Using r2SCAN in VASP 6.6.1, runs on GaIn2Sb3 (Cc) are made at several values of share of In replaced by Al until the lattice parameter c comes to 8.689 Å, within 0.020 Å. It should be recorded that runs were possible at 0, 25, 50, 75 and 100 % and at no other settings.

The initial run at 75 % returned 8.460 Å. The value falls short of the target, and one run alone does not indicate the direction. A second run at 100 % gave 8.383 Å.

A linear estimate from the last two results places the target near 1 %. The run at 0 %, the closest setting available, gave 8.697 Å. The result agrees with the target of 8.689 Å within the tolerance, so no further runs are needed. The search took three runs.